Among 11 crystals that contain sodium, a crystal with a volume per atom of 12.36 Å³, within 0.50 Å³, is sought. Candidates are calculated one after the other with r2SCAN in the unnamed code. The mean atomic mass of each candidate is already known and is listed below.

| candidate | structure | mean atomic mass (u) |
|---|---|---|
| Na2Si2O5 | P4/mmm | 20.2 |
| Na2PbO2 | P2_12_12_1 | 57.0 |
| Na2Ga3 | I4/mmm | 51.0 |
| Na12In2CuAgO8 | Amm2 | 33.5 |
| Na2Te | P6_3/mmc | 57.9 |
| NaPN2 | I-42d | 20.5 |
| Na3ClF2 | C2/c | 23.7 |
| Na3V6N11 | P4bm | 26.4 |
| NaLi2Rh3O6 | C2/m | 36.8 |
| NaTi2BiO6 | P4mm | 42.4 |
| Na2SO4 | Fddd | 20.3 |

For crystals that contain sodium, it is known from earlier results that a higher mean atomic mass mostly goes with a larger volume per atom. Candidates are chosen with this in mind.

A first calculation was made for Na2Si2O5, giving 9.56 Å³. To bring the result up, a candidate with a higher mean atomic mass is needed. The next calculation is for Na3V6N11, with a mean atomic mass of 26.4 u, and gives 13.89 Å³. Drawing a straight line through the last two results gives a mean atomic mass of about 24.2 u for the target. Among those left, Na3ClF2 (23.7 u) is nearest, and it yielded 15.68 Å³. Contrary to the rule of thumb, Na3ClF2 gave a value further from the target, which shows that the mean atomic mass does not decide the matter alone. The search was then continued. Since the result was too high, Na2SO4 was chosen next for its lower mean atomic mass of 20.3 u. A value of 12.48 Å³ was obtained. With this result, the crystal sought is identified, and the search is stopped.